Target: a minimum direct gap of 1.57 eV, within 0.10 eV. Candidates: 10 crystals that contain magnesium. Each is calculated in turn with PBEsol, using VASP. Table: formation energy for each candidate, from earlier calculations.

| candidate | structure | formation energy (eV/atom) |
|---|---|---|
| Ca2MgCdI2N2 | Cmm2 | -0.76 |
| MgZnSi2N4 | Pc | -1.13 |
| Mg2HfSiO6 | Cc | -3.03 |
| MgZn5Se3S3 | Pm | -0.81 |
| Mg2GaIn3O8 | R-3m | -2.02 |
| MgZnS2 | Cm | -1.11 |
| Mg2SnSe3 | Immm | -0.94 |
| Mg2Cd2SiGeO8 | Imm2 | -2.07 |
| Mg5TeS4 | I-4m2 | -1.27 |
| Mg5HgTe2Se3S | Cm | -0.93 |

Earlier results for crystals that contain magnesium show that those with a higher formation energy mostly have a smaller minimum direct gap. This guides the choice.

Starting with Mg2Cd2SiGeO8, the calculation gives 1.71 eV. Since the value is too high, the next candidate has a higher formation energy: Mg2GaIn3O8, with -2.02 eV/atom. Result: 1.96 eV. Here the rule of thumb fails: Mg2GaIn3O8 moved the result away from the target. Formation energy is not the whole story. The search goes on. Since the value is too high, the next candidate has a higher formation energy: MgZnSi2N4, with -1.13 eV/atom. Result: 4.03 eV. MgZnSi2N4 moved the result away from the target, against the rule of thumb. So formation energy is not all that counts. The search continues. To lower the result, the next crystal has a higher formation energy: MgZn5Se3S3, -0.81 eV/atom, giving 1.52 eV. This crystal meets the target 1.57 eV, and the search ends.